Objective: identify which of 15 crystals of space group I2_12_12_1 has a band gap of 1.42 eV, within 0.10 eV. The band gap is calculated with PBEsol in the unnamed code, one candidate at a time.

Candidate volumes per atom from earlier calculations are tabulated below.

```
candidate  volume per atom (Å³)
AlAuSeS                   21.99
LaHfNO2                   13.68
Zn2HgTe3                  26.82
PNO                       12.59
MgSnAsP                   26.11
AlAgSeS                   22.26
GaAuTeSe                  26.79
ZnSnAsP                   23.59
ZnHg2Te3                  28.65
AlCuSeS                   19.59
GaAgTeSe                  26.97
SbNO                      19.97
MgSiAsP                   21.94
Zn2HgSe3                  21.80
InAgPBr                   27.61
```

Earlier results for crystals of space group I2_12_12_1 show that a larger volume per atom mostly goes with a smaller band gap. This guides the choice among crystals of space group I2_12_12_1. GaAgTeSe is calculated first. Its band gap is 0.23 eV. Since the value falls short of the target, AlAgSeS is chosen next for its smaller volume per atom of 22.26 Å³. Result: 1.47 eV. This crystal meets the target of 1.42 eV within tolerance. The search ends after two runs.